Among 14 crystals of three elements, the aim is to find one with a maximum zone-centre phonon frequency without LO shift of 520.21 cm⁻¹, within 30.00 cm⁻¹, calculating one candidate at a time with PET-OMAD-S in UPET 0.3.1.

Listed in the following table is the mean nearest-neighbour distance of each candidate, as obtained in earlier calculations.

```
candidate  structure  mean nearest-neighbour distance (Å)
Ga2AsP         I-42d                                 2.38
Zr2TaGe2      P4/mbm                                 2.64
WSi3O8          Cmmm                                 1.81
ScSbSe3          R3m                                 2.67
AlGa3P4         P3m1                                 2.36
TaNbSi          P3m1                                 2.52
NbWSi4          Cmme                                 2.63
Al4CuIr         I422                                 2.55
PtRhMo6         Pm-3                                 2.54
Hf2VN3         P-3m1                                 2.16
Ge3SnSe4          Cm                                 2.68
GaIn3N4        P-4m2                                 2.09
Nb3Al3N8        R-3m                                 1.97
VMoS5           I4mm                                 2.19
```

Among crystals of three elements, a larger mean nearest-neighbour distance has mostly gone with a lower maximum zone-centre phonon frequency without LO shift in earlier results, and the choice of candidates follows this.

Starting with WSi3O8, the calculation gives 874.41 cm⁻¹. The result is too high, so the next candidate should have a larger mean nearest-neighbour distance: VMoS5, at 2.19 Å, which gives 527.24 cm⁻¹. With this result inside the tolerance, the search among crystals ends after two runs.